I searched 15 crystals that contain aluminium for a minimum direct gap of 0.4 eV, allowing 0.1 eV either way, calculating one candidate at a time with PBE in the unnamed plane-wave code. Here are the candidates with their volume per atom, as found in earlier calculations:

```
candidate   structure  volume per atom (Å³)
Al2InBN4         P3m1                10.748
Al2GaSb2As       Imm2                27.844
Al7As6P           R3m                23.104
Al6SbAs3P2         Cm                23.547
NbAlO4           Pnc2                10.366
Sc2AlBiO6          R3                12.199
YAl3Ga2N6          Cm                12.183
AlGaO3            R32                 9.403
AlGa4N5         I-4m2                11.535
Al2In3N5          R3m                13.807
Al3GaIn2N6       P3m1                12.550
Al5GaSb6         P31m                30.104
Al3GaO6            R3                 9.071
AlIn2N3          C2/m                11.688
Al3In2As5          C2                25.665
```

I chose candidates using a trend from earlier results for crystals that contain aluminium. Within this group, a larger volume per atom is mostly accompanied by a smaller minimum direct gap. First I calculated Al6SbAs3P2 and got 1.3 eV. To bring the value down, I turned to a crystal with a larger volume per atom. That was Al2GaSb2As, at 27.844 Å³, which gave 0.4 eV. Since this result is within the tolerance, I stopped here. This is the crystal the search was for.